The task is to find the share of Se replaced by S that brings the maximum zone-centre vibration frequency of Cd5PbTeSe5 (Cm) to 299.5 cm⁻¹ within 2.0 cm⁻¹. To this end, calculations were performed with PET-OMat-S+D3(BJ) in UPET 0.3.1. It should be noted that results can be obtained only at 40, 60, 80 and 100 %.

The initial run was made at 60 % and produced 268.7 cm⁻¹.

To determine the direction of change, given that the value is too low, a second run was made at 100 %. It produced 306.5 cm⁻¹.

The target lies between the results at 60 % and 100 %, so the next run was made at 80 %, which lies between them. It gave 298.6 cm⁻¹.

The result is within the tolerance, so no further runs are required.

If the runs are interpolated, 299.5 cm⁻¹ exactly is expected at approximately 82.3 %.